Calculations with rev-vdW-DF2 in CP2K 2026.2 are used to find the biaxial strain in the (010) plane at which the volume per atom of PdPt3Si3Ge (Pm) equals 15.777 Å³ to within 0.010 Å³. The available settings are limited to -0.5, 0, +0.5 and +1 %, and no runs are possible in between.

A first run at +1 % gives a value of 15.844 Å³.

The result so far is too high, and stretching a crystal usually gives it more volume. On that basis the search continues with +0.5 %, which returns 15.777 Å³. The search ends here, since the result is close enough to the target. Total: two runs.